The question is at which share of S replaced by Se the density of PbSnS2 (Pmm2) reaches 7.14 g/cm³, within 0.04 g/cm³. It is answered by PET-OMAD-S calculations in UPET. Runs may be carried out at 0, 25, 50, 75 and 100 %, and at no other settings.

The search is started at 0 %, where 6.52 g/cm³ results. Too low a value was returned by the first run, made at an extreme setting. This left settings on a single side, of which 25 % was taken next. It gave 6.72 g/cm³.

The linear estimate from the last two runs is about 77 %. At 75 %, the closest setting available, 7.15 g/cm³ is obtained. With this, the target of 7.14 g/cm³ is met within the tolerance, and the search is ended.

The runs are summarised below in the order in which they were made.

| share replaced (%) | density (g/cm³) |
|---|---|
| 0 | 6.52 |
| 25 | 6.72 |
| 75 | 7.15 |